At what biaxial strain in the (001) plane does the density of Cu2AgSn (Pmn2_1) reach 9.52 g/cm³, within 0.01 g/cm³? We answer this with PBEsol calculations in VASP. Runs are limited to -1, -0.5, 0, +0.5 and +1 %, and no intermediate settings are available.

We begin at 0 %, which gives 9.57 g/cm³.

Physically, stretching a crystal usually lowers its density. As the value so far is too high, the next run was made with +0.5 %, which yields 9.52 g/cm³.

The result is within the tolerance of the target value, so no further runs are needed.